# Finding the thickness of a hydrogen-capped film with (311) faces that gives Si (diamond) the desired electron affinity

The aim here is to find the thickness of a hydrogen-capped film with (311) faces at which the electron affinity of Si (diamond) reaches 3.772 eV within 0.020 eV, using PBEsol calculations in the unnamed plane-wave code. Runs are available at 6.6, 9.8, 13.1 and 16.4 Å and at no other settings, which means the setting in question can only be one of these.

The first run, at 13.1 Å, gives 3.893 eV.

As the result is too high and the direction of change is not yet known, the next run is placed at 9.8 Å, which yields 3.768 eV. That is close enough to 3.772 eV to fall within the tolerance, and no further runs were needed.